**Searching titanium vacancies in crystals that contain silicon for a chosen defect formation energy**

Among 10 titanium vacancies in crystals that contain silicon, one was sought with a defect formation energy of 3.8 eV, within 0.2 eV. The PET-OMat-S calculations, run in UPET 0.3.1, took one candidate at a time. The outward shift of the neighbours of the candidates had been calculated before, and the values appear in the table below.

```
candidate   crystal structure                                                                               defect  mean outward shift of neighbours (Å)
Ti2SiGe                  Pmmm  Ti vacancy (site 2 of 2), −1.2% biaxial strain in the (100) plane, cell of 31 atoms                                -0.073
HfTi2Si3C6               P31m                                                         Ti vacancy, cell of 35 atoms                                -0.023
Ti3SiC2              P6_3/mmc                                           Ti vacancy (6-fold site), cell of 47 atoms                                 0.071
Ti5Si3               P6_3/mcm                                           Ti vacancy (8-fold site), cell of 31 atoms                                -0.064
Ti10Si3Ge3              P-62m                                           Ti vacancy (5-fold site), cell of 31 atoms                                -0.045
TiSiC2                 P6_3mc                                                         Ti vacancy, cell of 31 atoms                                 0.563
Ti4Si3Ge                 Fmmm                                           Ti vacancy (site 2 of 2), cell of 31 atoms                                -0.022
ZrTi3Si3Ge                 Pm                                           Ti vacancy (site 1 of 3), cell of 31 atoms                                -0.057
TiCoNiSi6                P3m1                                                         Ti vacancy, cell of 35 atoms                                -0.071
ZrTi3Si8                 C222                                           Ti vacancy (site 1 of 2), cell of 23 atoms                                -0.029
```

The choice of candidates drew on a pattern seen earlier in titanium vacancies in crystals that contain silicon: where the outward shift of the neighbours was larger, the defect formation energy was mostly higher as well. The first candidate was the Ti vacancy in HfTi2Si3C6, with a defect formation energy of 7.1 eV. With the result too high, the next pick was the Ti vacancy in TiCoNiSi6, whose outward shift of the neighbours was smaller at -0.071 Å. It gave 2.9 eV. The last two points, on a straight line, placed the target at an outward shift of the neighbours of about -0.061 Å. Among those left, the Ti vacancy in Ti5Si3 with -0.064 Å came closest. Its result was 1.5 eV. With the Ti vacancy in Ti5Si3, the result drifted away from the target, showing that the outward shift of the neighbours was not the whole story. The search carried on. With the result too low, the next pick was the Ti vacancy in ZrTi3Si8, whose outward shift of the neighbours was larger at -0.029 Å. It gave 3.9 eV. This was the crystal in question, since its value lay within the tolerance of the target.